At which biaxial strain in the (10-10) plane does Si5PbC6 (P3m1) attain a mean nearest-neighbour distance of 1.919 Å, within a tolerance of 0.002 Å? Calculations with PET-MAD-S 1.6 in UPET are used to answer this. The set of admissible settings is restricted to -1.6, -0.8, 0, +0.8 and +1.6 %.

At 0 %, the starting point, the calculation returns 1.908 Å. At this stage the result is too low. It is known that stretching a crystal usually moves its atoms apart. The search therefore moves to +0.8 %, where the calculated value is 1.918 Å. This is sufficiently close to 1.919 Å, and the search concludes at this point.